**Finding the pressure that gives Zn3CdTe2Se2 (Pm) a set lattice parameter b**

At which pressure does the lattice parameter b of Zn3CdTe2Se2 (Pm) reach 4.199 Å, within 0.003 Å? r2SCAN+D4 calculations in VASP answer this. The available settings are 0, 0.5, 1 and 1.5 GPa, and no others.

We start at 0 GPa and obtain 4.210 Å. The value so far is too high. Since pressure usually shortens the lattice parameters, the next setting is 1 GPa, which gives 4.181 Å. A linear estimate based on the last two runs gives about 0.38 GPa. The closest setting available is 0.5 GPa, with 4.193 Å. Neither 0 GPa nor 0.5 GPa, two neighbouring settings, gives a result within the tolerance, although 4.199 Å lies between their results. 0.5 GPa comes closest with 4.193 Å. The interpolated setting is about 0.32 GPa.